## Searching among crystals that contain mercury for a given band gap

Among 8 crystals that contain mercury, we seek one with a band gap of 0.8 eV (within 0.1 eV). Candidates are calculated singly, with optB88-vdW in CP2K 2026.2, until one meets this. The calculations use structures that had previously been relaxed with r2SCAN.

The candidates, with their known mean atomic mass, are listed in the following table.

| candidate | mean atomic mass (u) |
|---|---|
| YHg (CsCl type) | 144.75 |
| Mg3Zn4HgS8 (R3m) | 49.47 |
| KHgS (C2/m) | 90.58 |
| MgZn4Hg3S8 (R3m) | 71.50 |
| Y4InAgHg2 (R-3m) | 122.44 |
| HgPt3 (Cu3Au type) | 196.46 |
| ZnHgSeS (P3m1) | 94.25 |
| HgPtSi (half-Heusler) | 141.25 |

Since earlier results for crystals that contain mercury show the band gap mostly to be smaller when the mean atomic mass is higher, the candidates are chosen with this in mind.

1. First, YHg is calculated, giving 0.0 eV.
2. Since the value falls short of the target, the next candidate should have a lower mean atomic mass. This is ZnHgSeS, at 94.25 u, which yields 0.2 eV.
3. The result is below the target. We therefore move to a lower mean atomic mass and take Mg3Zn4HgS8 (49.47 u), which gives 1.7 eV.
4. From the last two results, a straight line suggests a mean atomic mass of about 76.34 u. The remaining candidate closest to this is MgZn4Hg3S8 (71.50 u), giving 0.8 eV.

That matches the target, 0.8 eV, and the search ends here.